PBEsol calculations in the unnamed code locate the biaxial strain in the (001) plane that gives Cr2GaAuO4 (C2/m) a volume per atom of 11.2 Å³, within 0.1 Å³. The available runs cover -2, -1, 0, +1 and +2 % and no settings in between.

At 0 %, the first run yields 11.5 Å³.

The current result is too high, and stretching a crystal usually gives it more volume. The search therefore tries -1 % next and obtains 11.4 Å³.

A linear estimate from the last two results points to roughly -3.0 %, so the next run goes to -2 %, the closest available setting, and returns 11.2 Å³.

This lies within the tolerance around the target of 11.2 Å³, so the search stops after three runs.

The following table collects all runs from this study in the order they were carried out.

```
strain (%)  volume per atom (Å³)
0                           11.5
-1                          11.4
-2                          11.2
```